Tuning the density of Ba2ZrPbO6 (Fm-3m) through the biaxial strain in the (001) plane

The aim is to find the biaxial strain in the (001) plane at which the density of Ba2ZrPbO6 (Fm-3m) reaches 7.287 g/cm³, within 0.010 g/cm³. Calculations with PBE in Quantum ESPRESSO 7.5 are used to answer this. Only the settings -3, -2, -1 and 0 % were available for the runs.

The search begins at -1 %, with a result of 7.187 g/cm³. At this point the result is too low. It is known that stretching a crystal usually lowers its density. This points the search toward -3 %, where the value is 7.379 g/cm³.

A straight line through the last two runs reaches the target at about -2.0 %. The nearest available setting is -2 %, which gives 7.284 g/cm³. The result lies within the tolerance, and the search is complete after three runs.